### Finding the pressure that gives Zr2HfTiO8 (P2) a wanted mean nearest-neighbour distance

The question here concerns Zr2HfTiO8 (P2): what pressure brings its mean nearest-neighbour distance to 1.990 Å, give or take 0.001 Å? Calculations with PET-OMAD-S, carried out in UPET, provide the answer. The calculations, however, can only be carried out at 0, 1.5, 3 and 6 GPa, and at no other settings.

At 0 GPa, the initial run gives a value of 2.000 Å. The result up to this point is too high. It is known that pressure usually brings the atoms closer together, so the setting has to be shifted accordingly, and with 3 GPa the calculation gives 1.990 Å. With this result inside the tolerance, the search stops, having taken two runs in total.